Calculations with VASP 6.6.1 at the PBE level were carried out candidate by candidate to find which of 12 crystals that contain bismuth has an effective hole mass of 1.6 mₑ within 0.1 mₑ. The following table collects the minimum direct gaps of the candidates, which are known from earlier calculations.

\begin{tabular}{lrr}
\hline
candidate & structure & minimum direct gap (eV) \\
\hline
Bi4PBrO4 & C2/m & 0.419 \\
KTi2BiO6 & Amm2 & 2.963 \\
ZnSnBi2O6 & Cm & 2.877 \\
Cs2TlBiBr6 & Fm-3m & 1.751 \\
GaBiO3 & C2/m & 1.813 \\
ScBiO3 & P6\_3/mmc & 1.834 \\
SrCuBiSe3 & Cmcm & 1.187 \\
NaBiTe2 & P3m1 & 1.107 \\
SrMg2Bi2 & P-3m1 & 0.412 \\
Au2BiSbS4 & Cc & 1.588 \\
Ga2InBiO6 & R3 & 2.488 \\
Li2Pd4BiAsO8 & P4mm & 0.846 \\
\hline
\end{tabular}

Since earlier results for crystals that contain bismuth show that a larger minimum direct gap mostly goes with a larger effective hole mass, the candidates are chosen with this in mind. The search starts with GaBiO3, which yields an effective hole mass of 0.7 mₑ. The value lies below the target, and the next candidate, ZnSnBi2O6, has a larger minimum direct gap of 2.877 eV. It yields 1.1 mₑ. As the result is too low, KTi2BiO6 was taken next because of its larger minimum direct gap, 2.963 eV, and it gives 1.6 mₑ. After three runs, KTi2BiO6 yields 1.6 mₑ, which satisfies the target.